### A target band gap among crystals that contain hafnium

The aim is to find, among 8 crystals that contain hafnium, a crystal whose band gap is 3.59 eV within 0.10 eV. Each candidate is calculated in turn with PBE in GPAW. The structures used here had earlier been relaxed with PBEsol. The table gives the mean atomic mass, already known, for every candidate.

| candidate | structure | mean atomic mass (u) |
|---|---|---|
| KScHf2O6 | I-42m | 54 |
| ZrHf5AlGaN2 | Cm | 111 |
| ZrHfTi2Pb4O12 | I4mm | 69 |
| HfCu2P2 | P-3m1 | 74 |
| HfFeSe | half-Heusler | 104 |
| ZrHfGe2O6 | R3m | 51 |
| HfSn2O6 | I4/mmm | 57 |
| HfSi2SnO8 | I-4m2 | 40 |

For crystals that contain hafnium, earlier results show that the band gap is mostly smaller when the mean atomic mass is higher, so the next candidate is chosen with that in mind.

1. The first calculation, for ZrHf5AlGaN2, gives 0.00 eV.
2. That lies below the target. Choosing a lower mean atomic mass leads to KScHf2O6, at 54 u, which gives 3.24 eV.
3. A linear estimate puts the target near a mean atomic mass of 48 u, so ZrHfGe2O6, the nearest remaining at 51 u, comes next. The result is 3.55 eV.

This crystal is the one that was looked for, so the search ends here.